We want the biaxial strain in the (001) plane at which LiBO2 (I-42d) has a minimum direct gap of 7.961 eV, give or take 0.007 eV. I used PBE in CP2K to find it. The crystal structures had been relaxed beforehand with PBEsol, a different method from the one used here. The runs are limited to -0.75, 0, +0.75 and +1.5 %.

Starting at 0 %, I got 7.914 eV.

The value is below the target. With a single run the direction is unclear, so I tried +0.75 %. That gives 7.958 eV. That is close enough to the target of 7.961 eV, and I stopped there.